Target: a lattice parameter a of 3.82 Å for Ir (fcc), within 0.01 Å. The pressure is varied, and each run is calculated with r2SCAN in VASP. Only the settings 0, 5, 10 and 20 GPa are accessible to the calculations.

A first run at 0 GPa gives 3.85 Å. The current value is too high, and pressure usually shortens the lattice parameters. The search therefore moves to 5 GPa, which yields 3.84 Å. The direction was right, the step too short. A run further on, at 10 GPa, gives 3.82 Å. The result meets the target of 3.82 Å within tolerance, so the search stops here, after three runs.